Our aim was to identify, among 11 crystals that contain scandium, a crystal with a transverse speed of sound of 5.114 km/s to within 0.040 km/s. Each candidate's transverse speed of sound was calculated in turn with rigid-ion Morse in LAMMPS 22 Jul 2025.

Previous calculations provide the mean nearest-neighbour distance for all candidates, which are summarised in the table that follows.

| candidate | mean nearest-neighbour distance (Å) |
|---|---|
| Sc2SiGeO7 (Cm) | 1.73 |
| MgSc4ZnO8 (F-43m) | 2.06 |
| ScAlO3 (P4/mbm) | 1.92 |
| ScAlO3 (Imma) | 1.94 |
| ScAl3O6 (R32) | 1.88 |
| MgSc2ZnAl2O8 (Imm2) | 1.96 |
| Sc2SnO5 (Cmcm) | 2.03 |
| CaSc2ZrO6 (R3) | 2.10 |
| MgSc3ZnAlO8 (R3m) | 2.00 |
| SrSc2ZrO6 (Pmc2_1) | 2.13 |
| Sc2ZnO4 (R3m) | 2.02 |

Within crystals that contain scandium, earlier results show the mean nearest-neighbour distance and the transverse speed of sound moving in opposite directions for the most part, with a larger mean nearest-neighbour distance mostly meaning a lower transverse speed of sound, and this informed the order of the search. The search opened with ScAlO3 (Imma), which gave 4.809 km/s. As that fell short of the target, ScAl3O6 followed, a crystal with a smaller mean nearest-neighbour distance (1.88 Å), and it gave 5.087 km/s. With this result the sought crystal had been found, and no further candidates were examined.